**Picking one of the crystals of three elements by its minimum direct gap**

We search 11 crystals of three elements for a minimum direct gap of 2.8 eV, allowing a deviation of 0.1 eV. The calculations, one candidate at a time, use PBE in GPAW. Before these calculations, all structures were relaxed with a different method, PBEsol.

For each candidate we already know the mean atomic mass, as listed below.

| candidate | mean atomic mass (u) |
|---|---|
| WSiO5 (Pm) | 42 |
| LaLuF6 (P2/m) | 53 |
| GaAl3N4 (C2/m) | 26 |
| YNbO4 (P-4m2) | 41 |
| ScAlN2 (R-3m) | 25 |
| In2TeS (Pmn2_1) | 97 |
| GaAlN2 (R3m) | 31 |
| MgTiO3 (R3c) | 24 |
| CdGeP2 (I-42d) | 62 |
| Cs2TiCl6 (Fm-3m) | 58 |
| AlGaO3 (R-3c) | 29 |

Earlier results for crystals of three elements show that those with a higher mean atomic mass mostly have a smaller minimum direct gap, and we use this to guide the choice of candidates. Our first choice is CdGeP2. Its minimum direct gap is 0.9 eV. That falls short of the target, so we move to GaAlN2, which has a lower mean atomic mass of 31 u. The calculation gives 2.8 eV. That makes this crystal the one sought, and no further candidates need to be checked.